The task was to find the biaxial strain in the (0001) plane that brought the strain normal to the plane of LaYAl2O6 (R32) to 0.7 %, within 0.1 %. Calculations were done with PBEsol in VASP. The search was limited to the settings for which runs were possible, namely -2.4, -1.2, +1.2 and +2.4 %.

At -2.4 %, the first result was 1.3 %. So far the value had been too high. As a crystal that is stretched in a plane usually gets thinner across it, the search continued at +1.2 %, where the result was -0.6 %. From a straight line through the last two points, the target lay at about -1.3 %. The run at -1.2 %, the nearest setting, gave 0.6 %. At -1.2 %, with 0.6 %, the target of 0.7 % was met. The search took three runs.